Which of 12 crystals of three elements has a mean nearest-neighbour distance of 2.598 Å, within 0.030 Å? We calculate the mean nearest-neighbour distance with PBE in VASP 6.6.1, one candidate after another. We start from the known mean atomic mass of the candidates, listed below.

```
candidate         structure  mean atomic mass (u)
Si2GeSn                 R3m                  61.9
Mg2TiO4                Imma                  22.9
TaCdO3     cubic perovskite                  68.3
TiHI               P6_3/mmc                  58.6
Cd2SiO4               I-42d                  45.3
Li2AgBi             Heusler                  82.7
GaFe2N3                Imm2                  37.2
ZrSiS                P4/nmm                  50.5
Hf3Ti3N8               Imm2                  56.5
Cd3HgS4                  Pm                  83.3
Pd4Se5S3                 R3                  76.4
CrRu2Si             Heusler                  70.6
```

Earlier results for crystals of three elements show that those with a higher mean atomic mass mostly have a larger mean nearest-neighbour distance. This guides the choice of candidates. The search starts at Hf3Ti3N8, whose mean nearest-neighbour distance is 2.002 Å. To bring the result up, we take a crystal with a higher mean atomic mass, namely Cd3HgS4 at 83.3 u. Its result is 2.572 Å. The value lies within the tolerance, so this is the crystal in question and no further candidates need checking.